Target: band gap of LuNbO4 (P-4m2) equal to 1.202 eV ± 0.008 eV, varying the pressure. Method: PBEsol, run in GPAW. Only the settings 0, 4, 8, 12 and 16 GPa can be computed.

A first calculation at 0 GPa returns 1.366 eV. With 4 GPa, the next run gives 1.320 eV. This setting was chosen because the first run, made at the outermost available setting, gave a value above the target, which leaves settings on one side only. Assuming a straight line through the last two results, the target lies near 14.3 GPa. The run is made at the closest available setting, 16 GPa, and gives 1.202 eV. The deviation from 1.202 eV is within the tolerance. The search is complete after three runs.